### Finding the share of Zn replaced by Cd at which ZnS (zinc blende) reaches a chosen lattice parameter a

Our question concerns ZnS (zinc blende): for which share of Zn replaced by Cd is its lattice parameter a equal to 5.417 Å, within a tolerance of 0.020 Å? We answer it by calculation, using Quantum ESPRESSO 7.5 with LDA. It should be kept in mind that runs are possible at 0, 25, 50, 75 and 100 % and at no other settings.

The first run, at 75 %, gives 5.647 Å. Because the value is too high and one run gives no sense of direction, we make a second run, at 100 %. This gives 5.767 Å. Assuming a straight line through the two most recent points, we expect the target at about 27 %. The run at 25 %, the nearest available setting, gives 5.410 Å. The result meets the target of 5.417 Å within the tolerance, and no further runs are needed.